The aim is the biaxial strain in the (111) plane that brings the band gap of SiPbO3 (cubic perovskite) to 1.38 eV, within 0.02 eV. Calculations with PBE+SOC in SIESTA 5.4.2 answer this. Before the calculations, each structure was relaxed with PBE. Computations were restricted to -1.6, -0.8, 0, +0.8 and +1.6 %.

A first run at +0.8 % gives 1.03 eV. The value is too low. Since a single run gives no direction, a second run follows at 0 %, giving 1.16 eV. From a straight line through the last two results, the target lies at about −1.35 %. We run at −1.6 %, the nearest setting available, and obtain 1.39 eV. The target of 1.38 eV is thus met within tolerance, after three runs.